Using SIESTA with WC, I searched for the shear strain between [11-20] and [0001] at which the mean nearest-neighbour distance of ScB2 (P6/mmm) comes to 2.0340 Å, within 0.0008 Å. The runs are limited to the following settings: 0, +1.5, +3 and +4.5 %.

Run 1 at +1.5 % comes out at 2.0393 Å. Above target. To see which way to go, the next run is at 0 %, with 2.0447 Å. The last two runs, joined by a straight line, hit the target at roughly +3.0 %. +3 % is the nearest setting I can use, and it gives 2.0339 Å. This one is inside the tolerance, and the search ends with three runs.

All runs described above are collected in the table below, in run order.

```
strain (%),mean nearest-neighbour distance (Å)
1.5,2.0393
0,2.0447
3,2.0339
```